## Which of the crystals that contain strontium meets the longitudinal speed of sound requirement

Goal: pick, from 8 crystals that contain strontium, a crystal with a longitudinal speed of sound of 7.132 km/s within 0.100 km/s. The longitudinal speed of sound comes from SevenNet-0 runs in SevenNet 0.13.0, one candidate at a time.

The following table gives the mean nearest-neighbour distance of the candidates, taken from earlier calculations.

\begin{tabular}{lrr}
\hline
candidate & structure & mean nearest-neighbour distance (Å) \\
\hline
SrCaCr2O4 & I4/mmm & 2.175 \\
Sr2SbF & P4/mmm & 2.811 \\
Sr2TiN2Cl2 & I4/mmm & 2.419 \\
BaSrNb2O6 & P4/mmm & 2.229 \\
Ba2Na4SrCaBi4 & C2/m & 3.256 \\
Sr2CaO3 & P-3m1 & 2.528 \\
SrCaTi2O6 & P4/mmm & 2.112 \\
SrTi2PbO6 & Fm-3m & 2.143 \\
\hline
\end{tabular}

The choice draws on earlier results for crystals that contain strontium: where the mean nearest-neighbour distance is larger, the longitudinal speed of sound is mostly lower. Starting with SrCaCr2O4, we obtain 5.963 km/s. That is too low, so the next candidate has a smaller mean nearest-neighbour distance: SrCaTi2O6, at 2.112 Å. It gives 8.255 km/s. Above target. Next comes SrTi2PbO6, with a larger mean nearest-neighbour distance (2.143 Å), and the result is 6.649 km/s. After three runs, the search stops with no hit. The rule that guides it points to a mean nearest-neighbour distance from 2.112 Å to 2.143 Å, and the remaining candidates all lie outside that window. SrTi2PbO6 comes closest, with 6.649 km/s.